Search over pressure for a given minimum direct gap of MgZnCdO3 (Cm)

The question is at which pressure the minimum direct gap of MgZnCdO3 (Cm) comes to 0.87 eV, within 0.01 eV. The runs use PBEsol in Quantum ESPRESSO 7.5. Calculations can be done at 0, 4, 8 and 12 GPa and at no other setting.

The search starts at 0 GPa. The result is 0.81 eV. Run 1 was at an end of the available range. The value was too low. The search continues on the one remaining side. Setting 4 GPa gives 0.84 eV. The last two runs define a straight line. It meets the target near 8.0 GPa. The closest setting is 8 GPa, which gives 0.87 eV. The result is close enough to the target. No further run is needed.